At which strain along [100] under uniaxial stress does the mean nearest-neighbour distance of ZrTiI2N2 (Pmm2) reach 2.3328 Å, to within 0.0005 Å? Calculations with PBE+D3(BJ) in VASP are used to find out. Calculations can be run only at the following settings: -2.4, -1.6, -0.8 and 0 %.

At −2.4 %, the starting point, the result is 2.3265 Å. The value so far is too low. Since stretching a crystal usually moves its atoms apart, the next setting to try is −1.6 %, which gives 2.3296 Å. The last two points, joined by a straight line, reach the target at about −0.77 %. The closest available setting, −0.8 %, gives 2.3328 Å. This is within the tolerance of the target, and the search is complete.